Calculations with PBE in the unnamed plane-wave code are used to locate the biaxial strain in the (0001) plane at which AlGaIn2O6 (P-6m2) has a mean nearest-neighbour distance of 1.9863 Å, within 0.0004 Å. Calculations are available only at -1, 0, +1 and +2 %.

The search starts at 0 %, where the result is 1.9838 Å. So far the value is too low. It is known that stretching a crystal usually moves its atoms apart. The next run accordingly used +1 % and obtained 1.9865 Å.

This meets the target 1.9863 Å within the tolerance, and no further run is needed. Interpolation between the runs places the exact value of 1.9863 Å at about +0.93 %.